### Picking one of the crystals that contain aluminium by its band gap

I was looking for one among 14 crystals that contain aluminium with a band gap of 0.57 eV, to within 0.06 eV. Each candidate was calculated in turn in VASP 6.6.1 using PBEsol.

For each candidate, the mean nearest-neighbour distance from earlier calculations is shown in the table.

| candidate | structure | mean nearest-neighbour distance (Å) |
|---|---|---|
| Al5SbAsP3 | Pm | 2.4056 |
| Al5InSb2As4 | Pm | 2.5138 |
| Al2GaInN4 | P-6m2 | 1.9943 |
| GaAlAs2 | R-3m | 2.6341 |
| Al7SbAs5P | R3m | 2.4550 |
| Al2In3P4N | R3m | 2.3441 |
| Al10Co2Cu2Ir | P4mm | 2.4644 |
| AlCo3Cu4 | P3m1 | 2.4841 |
| Al2InBiP2 | Cm | 2.4535 |
| AlInP2 | P4/mmm | 2.6314 |
| Y3Al2GaN6 | P3m1 | 2.0057 |
| Sc2AlN3 | Imm2 | 1.9733 |
| AlSnS2F | P4/mmm | 2.2934 |
| AlGa2As2P | Cm | 2.3918 |

In earlier results for crystals that contain aluminium, the band gap was mostly smaller when the mean nearest-neighbour distance was larger, which I used to pick the next candidate.

1. I started with Al7SbAs5P, which gave 0.28 eV.
2. The result fell short, so the next pick was AlGa2As2P, which has a smaller mean nearest-neighbour distance (2.3918 Å). That gave 1.26 eV.
3. A straight line through the last two results put the target at a mean nearest-neighbour distance of about 2.4363 Å. Of the crystals left, Al2InBiP2 came nearest (2.4535 Å), and it gave 0.42 eV.
4. Too low, so I moved to a smaller mean nearest-neighbour distance and tried Al5SbAsP3, whose mean nearest-neighbour distance is 2.4056 Å. The result was 0.52 eV.

Since that was close enough to 0.57 eV, this crystal was the one sought.